Which of 10 crystals of three elements has a band gap of 2.682 eV, within 0.100 eV? We calculate the band gap for one candidate at a time with HSE06 in VASP. Before the calculations, each structure was relaxed using r2SCAN.

The following table gives the known mean atomic mass for each candidate.

| candidate | mean atomic mass (u) |
|---|---|
| TaAlO4 (Cmmm) | 45 |
| CaSnO3 (cubic perovskite) | 41 |
| ScAlN2 (P3m1) | 25 |
| InNiSb (half-Heusler) | 98 |
| AlGa5N6 (R3) | 38 |
| BaMn3O4 (Cmmm) | 46 |
| Cd2TeSe (P3m1) | 108 |
| CdSnAs2 (R-3m) | 95 |
| Ge3TeSe2 (C2/c) | 84 |
| Ga2InSb3 (I-4m2) | 103 |

The search is guided by earlier results for crystals of three elements: where the mean atomic mass is higher, the band gap is mostly smaller.

The first candidate is CdSnAs2. Its band gap comes out as 0.000 eV. We need a higher value and therefore a lower mean atomic mass. The next candidate, BaMn3O4 (46 u), yields 0.000 eV. The result falls short of the target. We pick a crystal with a lower mean atomic mass, ScAlN2 at 25 u, and obtain 4.494 eV. A straight line through the last two results puts the target at a mean atomic mass of about 33 u. Of those left, AlGa5N6 comes nearest (38 u), and it gives 3.589 eV. The last two results, joined by a straight line, point to a mean atomic mass near 51 u. Running TaAlO4, whose mean atomic mass of 45 u is the nearest among those left, gives 3.399 eV. The earlier results narrow the wanted mean atomic mass to the range from 45 u to 46 u. None of the candidates not yet computed lies inside it, so the search stops here. The result closest to 2.682 eV was that of TaAlO4, 3.399 eV.